Calculations with r2SCAN+rVV10, performed in VASP 6.6.1, are used to determine the biaxial strain in the (0001) plane at which the band gap of W2TeSe3 (P3m1) equals 0.65 eV to within 0.03 eV. Calculations are available only at the following settings: -3, -1.5, 0, +1.5 and +3 %.

Starting at -3 %, one obtains 1.09 eV.
The first run lay at the limit of the available settings, and its value is too high. Of the settings left, -1.5 % is taken next. The result is 1.05 eV.
Although the change was in the right direction, the target was not reached. Continuing to 0 % yields 0.94 eV.
Drawing a straight line through the two most recent points, one expects the target at roughly +4.0 %. The run at +3 %, the nearest available setting, gives 0.40 eV.
A straight line through the last two results reaches the target at about +1.6 %. The nearest available setting, +1.5 %, gives 0.65 eV.
With this result inside the tolerance, the search is complete after five runs.